The goal is a formation energy of -0.24 eV/atom, within 0.05 eV/atom. We test 12 crystals that contain copper one by one, using PBEsol in VASP.

The mean atomic mass is known for every candidate. It is listed below.

```
candidate      structure  mean atomic mass (u)
AlCu              P4/nmm                    45
Al2CoCu3            P4mm                    51
CuAgPdSn            P2_1                    99
TiCu4Ag            F-43m                    68
CdCu2SnO4          P-31m                    53
CaCuTeO             Pmmm                    62
TiCuMo      half-Heusler                    69
Sr2CrCuO4         P4/mmm                    44
CdCu2SiSe4        Pmn2_1                    73
Fe4CoCuO8          F-43m                    34
CoCu5              P-3m1                    63
AlCuIN               R3m                    58
```

This trend holds for crystals that contain copper in earlier results: a higher mean atomic mass mostly means a higher formation energy. It guides the next choice.

The search begins with Fe4CoCuO8, which gives -1.19 eV/atom.

Below the target, the search moves to a higher mean atomic mass and takes AlCuIN (58 u). This gives 0.17 eV/atom.

A linear estimate from the last two results points to a mean atomic mass near 51 u. The closest remaining candidate is Al2CoCu3 (51 u). Its result is -0.21 eV/atom.

This is the crystal sought. In total, three runs were made.